The target is a lattice parameter c of 6.47 Å for ZrTi2PdSi4 (Pm), with a tolerance of 0.01 Å. The share of Si replaced by Ge is varied between runs, each calculated with PBEsol in VASP. At settings other than 0, 6.25, 12.5 and 25 %, no runs could be done.

The search begins at 12.5 %, where the result is 6.40 Å.
The result falls short of the target, and one run alone does not show which way the setting should change. A second run at 25 % gives 6.47 Å.
This result is close enough to the target of 6.47 Å, so the search stops here, after two runs in total.